### Finding the pressure that gives NbCu2 (P6_422) a desired lattice parameter a

We next determine the pressure that gives NbCu2 (P6_422) a lattice parameter a of 4.580 Å, within 0.002 Å, through a series of PBE calculations in Quantum ESPRESSO 7.5. Runs are available at 0, 1.5, 3 and 4.5 GPa and at no other settings.

Our first calculation was done at 1.5 GPa. It yields 4.598 Å.
The value so far is too high. Since pressure usually shortens the lattice parameters, the next run moved to 4.5 GPa, which gave 4.574 Å.
The runs at 1.5 GPa and 4.5 GPa bracket the target. At 3 GPa, in between them, we obtain 4.585 Å.
None of the settings gives a result within the tolerance. The target, 4.580 Å, falls between the results for 3 GPa and 4.5 GPa, which sit next to each other in the list. Of these, 3 GPa comes closer, with 4.585 Å, while a straight-line estimate between the two gives about 3.7 GPa.